At which pressure does WAsI (P-6m2) have a lattice parameter c of 12.6498 Å, to within 0.0090 Å? Calculations with PBE+D3(BJ) in VASP are used to answer this. Runs are possible only at the following settings: 0, 1, 2 and 3 GPa.

A first run at 0 GPa comes out at 12.7261 Å. So far the result is too high. It is known that pressure usually shortens the lattice parameters. Following this, the search moves to 2 GPa and obtains 12.6257 Å. Since 0 GPa and 2 GPa bracket the target, 1 GPa is tried next and gives 12.6732 Å. Neither 1 GPa nor 2 GPa is close enough, although these neighbouring settings give results on either side of 12.6498 Å. Of the two, 1 GPa is closer, at 12.6732 Å. A linear estimate between them reaches the target at roughly 1.5 GPa.

For reference, all runs carried out so far are collected here in the order they were made.

```
pressure (GPa)    c (Å)
0               12.7261
2               12.6257
1               12.6732
```